Which of 10 point defects in crystals that contain oxygen has a maximum gap near the Fermi level of 0.41 eV, within 0.07 eV? We calculated the maximum gap near the Fermi level with rVV10 in the unnamed code, one candidate at a time.

The following table gives the distance to the site's neighbours of the candidates, taken from earlier calculations.

```
candidate	crystal structure	defect	mean distance to neighbours (Å)
SnPb3O4	I4mm	Sb-doped, cell of 32 atoms	2.1183
CrO3	Ama2	4.17% N	1.6271
PdN2O6	P2_1/c	Si-doped, cell of 36 atoms	1.5842
AgNO2	Imm2	S-doped, cell of 32 atoms	1.5385
LiAlO2	P4_12_12	Zn-doped, cell of 32 atoms	2.1375
WMo3O12	Pm	2.08% P	2.2238
NiO2	CdI2 type	Pd-doped, cell of 54 atoms	2.0072
PbSeO3	P2_1/m	Au-doped, cell of 30 atoms	2.8322
CuSiO3	Pmma	Li-doped, cell of 40 atoms	1.9233
SrBi2O4	C2/m	Se-doped, cell of 28 atoms	2.6330
```

The choice of candidates was guided by earlier results for point defects in crystals that contain oxygen, in which a larger distance to the site's neighbours mostly goes with a larger maximum gap near the Fermi level.

We began with Li-doped CuSiO3, for which the maximum gap near the Fermi level is 1.62 eV. As the result exceeds the target, we turned to a crystal with a smaller distance to the site's neighbours, namely S-doped AgNO2 (1.5385 Å), which yields 0.46 eV. The result lies within the tolerance, and this crystal is therefore the one sought.